## Searching crystals of two elements for a given band gap

The question is which of 12 crystals of two elements has a band gap of 3.06 eV, within 0.20 eV. The band gap is calculated with HSE03 in VASP, for one candidate at a time. All structures had first been relaxed with PBEsol. The table below lists the mean atomic mass of each candidate. These values are already known.

| candidate | structure | mean atomic mass (u) |
|---|---|---|
| Cd3As2 | P4_2/nmc | 97 |
| AlSb | zinc blende | 74 |
| Hg3As2 | Pn-3m | 150 |
| SnO2 | P3_221 | 50 |
| CdTe | zinc blende | 120 |
| GaIr | CsCl type | 131 |
| WSe3 | P6/mmm | 105 |
| Si3N4 | Fd-3m | 20 |
| La2O3 | P-3m1 | 65 |
| PdAs2 | Pa-3 | 85 |
| Ga2O3 | R-3c | 37 |
| MgSe | rock salt | 52 |

For crystals of two elements, a higher mean atomic mass mostly goes with a smaller band gap. The search uses this as a guide.

The search starts with Si3N4. It gives 4.49 eV. Since this is too high, SnO2 is chosen next. Its mean atomic mass, 50 u, is higher. It gives 3.09 eV. That matches the target. No further crystal needs to be checked.